# Solution: the pressure needed for a given lattice parameter c of Ge (P6_3/mmc)

At which pressure does the lattice parameter c of Ge (P6_3/mmc) reach 12.8298 Å, within 0.0300 Å? Calculations with Tersoff in LAMMPS 22 Jul 2025 answer this. We are restricted to runs at 0, 1.5, 3 and 6 GPa.

Starting at 0 GPa, we obtain 13.0639 Å. It is known that pressure usually shortens the lattice parameters. Since the value so far is too high, this points the search toward 3 GPa, and that setting gives 12.9058 Å. Since the last step helped but fell short, the next run goes further, to 6 GPa, and gives 12.7698 Å. The settings 3 GPa and 6 GPa are neighbours, and the target of 12.8298 Å lies between their results, but neither result is within the tolerance. The closer of the two is 6 GPa, with 12.7698 Å. A straight line between the two results reaches the target at about 4.7 GPa.

For reference, all runs from this solution are collected here in the order they were carried out.

```
pressure (GPa)    c (Å)
0               13.0639
3               12.9058
6               12.7698
```